This part of the work searches over share of Ti replaced by Hf for TiS (WC type) until its mean nearest-neighbour distance matches 2.455 Å to within 0.002 Å, using PBEsol calculations in VASP 6.6.1. Only 0, 12.5, 50, 75 and 100 % are open to us as settings for the runs.

We started at 50 % and got 2.507 Å. That is too high, and one run doesn't tell us which way to go, so we tried 75 % next. It gives 2.536 Å. From the last two points, a straight line hits the target at roughly 5 %. The closest setting on offer is 0 %, with a result of 2.449 Å. The results at 0 % and 50 % bracket the target, so we tried 12.5 % in the middle ground and got 2.455 Å. This meets the target of 2.455 Å within the tolerance, and the search is finished.

The table below lists every run described above, in the order in which it was done.

| share replaced (%) | mean nearest-neighbour distance (Å) |
|---|---|
| 50 | 2.507 |
| 75 | 2.536 |
| 0 | 2.449 |
| 12.5 | 2.455 |